The question was which pressure brings the minimum direct gap of Sr2TiSnO6 (Fm-3m) to 3.41 eV, give or take 0.02 eV. I answered it with PBEsol runs in ABINIT. Keep in mind that the settings are limited to 0, 5, 10 and 15 GPa.

At 0 GPa, the result was 3.20 eV.

The value from the first run was too low, and that run already used an extreme setting. So the search can only go one way. 10 GPa comes next and gives 3.41 eV. This lies within the tolerance of the target. The search took two runs.